We ask at which pressure the density of Si2SnCO8 (C2) reaches 3.608 g/cm³, within 0.020 g/cm³, and answer with SevenNet-l3i5 calculations in SevenNet. Runs are available at 0, 2, 4 and 6 GPa and at no other setting.

The first run, at 0 GPa, gives 3.394 g/cm³. The value so far is too low. Since pressure raises the density, the search moves to 4 GPa, which gives 3.755 g/cm³. From the last two runs, a linear estimate puts the target at about 2.4 GPa. The run at 2 GPa, the nearest available setting, returns 3.597 g/cm³. The value is close enough to the target, so the search concludes after three runs.

The table below lists every run described above, in the order we carry them out.

```
pressure (GPa)  density (g/cm³)
0                         3.394
4                         3.755
2                         3.597
```